At what biaxial strain in the (010) plane does the mean nearest-neighbour distance of Sc2Ti2O7 (C2/m) come to 1.871 Å, within 0.001 Å? To answer this, we carried out PBEsol calculations with VASP 6.6.1. Runs could be performed only at -0.75, 0, +0.75 and +1.5 %.

The search begins at +0.75 %, with a result of 1.874 Å. At this point the value is too high. It is known that stretching a crystal usually moves its atoms apart. Following this, we chose 0 %, which gives 1.871 Å. This is within the tolerance of the target, and the search ends here.